At what pressure does the change in volume per atom of ZrN (rock salt) come to −2.927 %, within a tolerance of 0.100 %? This is settled by calculations at the CHGNet 0.3.0 level in the chgnet package. Calculations are, however, available only at 2, 4, 6 and 8 GPa, so the answer must be drawn from these settings alone.

The calculation at 4 GPa returns −2.000 %. This is too high, and a single run does not show in which direction to proceed, so a second run is made at 6 GPa. It gives −2.897 %. As this is within the tolerance of the target, the search is complete, having required two runs in all.